At which share of Si replaced by Sn does the lattice parameter b of Si2GeN4 (Pm) come to 3.107 Å, within 0.020 Å? This question is addressed by PBEsol calculations performed with VASP 6.6.1. The search is restricted to the discrete settings 0, 25, 50, 75 and 100 %.

Starting at 75 %, we obtain 3.208 Å. With the result too high and only one point available, the trend cannot be inferred, so we also calculate at 100 %, obtaining 3.305 Å.

A linear estimate based on the last two runs places the target near 49 %. The closest setting available is 50 %, which yields 3.120 Å. Agreement with 3.107 Å is thus achieved within the tolerance, concluding the search after three runs.

A chronological summary of all runs discussed above is provided in the table that follows.

```json
[
  {"share replaced (%)": 75, "b (Å)": 3.208},
  {"share replaced (%)": 100, "b (Å)": 3.305},
  {"share replaced (%)": 50, "b (Å)": 3.120}
]
```